Sought: a crystal among 13 crystals that contain tellurium with a band gap of 0.667 eV, to within 0.090 eV. Calculations use r2SCAN+D3(BJ) in GPAW 26.7.0, one candidate after another. The structures used here had earlier been relaxed with r2SCAN. The mean atomic mass of each candidate is already known:

| candidate | mean atomic mass (u) |
|---|---|
| Zn2Cd4Te5Se (Pmm2) | 108 |
| HgCdTe2 (Cm) | 142 |
| Zn2CdHg3Te6 (Cm) | 134 |
| Mg2AlAgTe4 (I-42m) | 87 |
| Al2TeSeS (Cc) | 59 |
| Ga2TeSeS (Cc) | 76 |
| Sb2TeSeS (Cc) | 96 |
| CdHg4Te5 (Imm2) | 155 |
| Ga2Te5 (I4/m) | 111 |
| HgCdTe2 (P4/mmm) | 142 |
| Cu2HgSiTe4 (I-42m) | 108 |
| HgZnTe2 (Cm) | 130 |
| Ga2Te3 (Imm2) | 104 |

For crystals that contain tellurium, earlier results show that the band gap is mostly smaller when the mean atomic mass is higher, so the next candidate is chosen with that in mind.

The first candidate is Zn2Cd4Te5Se, and its band gap comes out as 1.136 eV.

The result is too high. Next is HgZnTe2, whose mean atomic mass is higher at 130 u, and it gives 0.625 eV.

This crystal is the one that was looked for, so the search ends here.